The task is to find, among 9 crystals of 5 elements, one with a band gap of 0.47 eV, within 0.07 eV. Candidates are calculated one after another with r2SCAN+rVV10 in the unnamed plane-wave code. The atomic positions and cell shapes had already been relaxed with r2SCAN, not with the method used for these calculations.

Each candidate is listed with its mean atomic mass, which is known beforehand.

```json
[
  {"candidate": "AlGaIn2AsP3 (P1)", "mean atomic mass (u)": 61.8},
  {"candidate": "LaScFeBiO6 (R3)", "mean atomic mass (u)": 54.5},
  {"candidate": "LaNbAlPbO6 (F-43m)", "mean atomic mass (u)": 56.2},
  {"candidate": "Sc8Al2GaInN12 (P-1)", "mean atomic mass (u)": 31.9},
  {"candidate": "Al5Ga2InAs2P6 (P1)", "mean atomic mass (u)": 45.3},
  {"candidate": "Zn2CdHg3Se3S3 (P31m)", "mean atomic mass (u)": 98.2},
  {"candidate": "ZnCd2Hg3Te3S3 (Cm)", "mean atomic mass (u)": 114.2},
  {"candidate": "Al3Ga2In3As2P6 (P1)", "mean atomic mass (u)": 56.3},
  {"candidate": "Sn2Pb2TeSe2S (P4/mmm)", "mean atomic mass (u)": 121.2}
]
```

Among crystals of 5 elements, a higher mean atomic mass has mostly gone with a smaller band gap in earlier results. This guides which candidate to try next.

We start with Al3Ga2In3As2P6, which gives 1.46 eV. The value is too high. Zn2CdHg3Se3S3, whose mean atomic mass is higher at 98.2 u, comes next and gives 0.49 eV. This crystal meets the target within the tolerance, and no further candidates need to be checked.